Selecting a crystal by band gap from crystals that contain aluminium

I searched 12 crystals that contain aluminium for a band gap of 0.52 eV within 0.09 eV. The band gap of each candidate was computed individually with WC in SIESTA 5.4.2. All structures had first been relaxed using HSE06.

The candidates and their known mean atomic masses are as follows.

```
candidate,structure,mean atomic mass (u)
CaZrAl2O6,R32,28.13
BaHfAl2O6,R32,46.58
AlGaTeS2,Cc,57.69
AlGaTeS2,Pmm2,57.69
Al2O3,R-3c,20.39
ZrAl2PbO6,R32,44.84
SrZrAl2O6,R32,32.88
NbAlO4,C2/m,30.65
ZnAl4As4S,R3m,50.51
AlGaTeS2,P4_3,57.69
AlInAg2Se4,I-4,84.18
BaTiAl2O6,R32,33.52
```

For crystals that contain aluminium, earlier results indicate that the band gap is mostly smaller where the mean atomic mass is higher. I chose the candidates accordingly.

I began with BaHfAl2O6, which gave 3.19 eV. The value was too high. AlInAg2Se4 has a higher mean atomic mass (84.18 u) and gave 0.58 eV. That places the crystal within the tolerance, and the search among the candidates ended there.